Finding the strain along [010] under uniaxial stress at which Sr5Sb3O12 (P-1) reaches a set uniaxial stress

The aim is to find the strain along [010] under uniaxial stress at which Sr5Sb3O12 (P-1) has a uniaxial stress of 2.149 GPa, to within 0.200 GPa. The runs use PBE in VASP. Only the settings -1.6, -0.8, +0.8 and +1.6 % are available, so the search is limited to these values.

We start at -0.8 % and get -1.034 GPa. The value so far is too low. Since more stretching needs more tensile stress, we move to +0.8 %, which gives 1.052 GPa. A linear estimate based on the last two runs gives +1.64 %. Next is +1.6 %, the closest available setting, with a result of 2.123 GPa. This is within the tolerance, so the search ends here.

Here is every run from the steps above, listed in the order we made them.

| strain (%) | uniaxial stress (GPa) |
|---|---|
| -0.8 | -1.034 |
| 0.8 | 1.052 |
| 1.6 | 2.123 |